## Screening crystals that contain indium by their formation energy

Here we search 9 crystals that contain indium for one with a formation energy of −0.606 eV/atom, accepting a deviation of 0.020 eV/atom. The calculations, made one candidate at a time, use r2SCAN in VASP. We start from earlier calculations, which provide the mean nearest-neighbour distance of each candidate. The following table summarizes them.

```
candidate           mean nearest-neighbour distance (Å)
Rb2InCuCl6 (Fm-3m)                                2.718
In4Cu3Sn (P4mm)                                   2.854
Al2InP3 (Imm2)                                    2.392
Al3GaIn2As6 (Cm)                                  2.479
AlIn2BN4 (Cm)                                     1.794
InCu2AgAu2 (I4mm)                                 2.680
In2Ni3Sn2 (C2/m)                                  2.595
InCuAu2Bi (P3m1)                                  2.756
AlIn3Sb4 (Cm)                                     2.758
```

Within crystals that contain indium, earlier results show that the formation energy is mostly higher when the mean nearest-neighbour distance is larger. This observation guides the choice that follows.

For the first run we choose InCuAu2Bi, and obtain 0.005 eV/atom. Because this is too high, the next run is for Al2InP3, a crystal with a smaller mean nearest-neighbour distance (2.392 Å). It yields −0.618 eV/atom. This is the crystal we were looking for, and the search ends here after two runs.